Search among crystals that contain antimony for a given density

The aim is to find which of 10 crystals that contain antimony has a density of 5.7 g/cm³, within 0.2 g/cm³. The density is calculated for one candidate at a time with PBE in VASP 6.6.1.

Each candidate's mean atomic mass is known beforehand and is given in the table below.

| candidate | mean atomic mass (u) |
|---|---|
| Pt6SbAs (I4mm) | 171 |
| Ba2NbSbO6 (P4/mmm) | 59 |
| BiSbTe3 (Pmc2_1) | 143 |
| Ga4Sb3P (Amm2) | 84 |
| VGaSb4Se10 (Cm) | 87 |
| Al6BiSb5 (P-4m2) | 82 |
| MnAuSb (half-Heusler) | 125 |
| Ga5Sb2As3 (R3m) | 82 |
| Sb4PClO4 (C2/m) | 62 |
| CuAg2Sb (Pmm2) | 100 |

Earlier results for crystals that contain antimony show that those with a higher mean atomic mass mostly have a higher density. This guides the choice of the next candidate.

The first candidate is Pt6SbAs, with a density of 16.9 g/cm³. The result is too high, so the next candidate has a lower mean atomic mass: Sb4PClO4, at 62 u. It gives 5.7 g/cm³. This crystal is the one that was looked for, and the search ends here.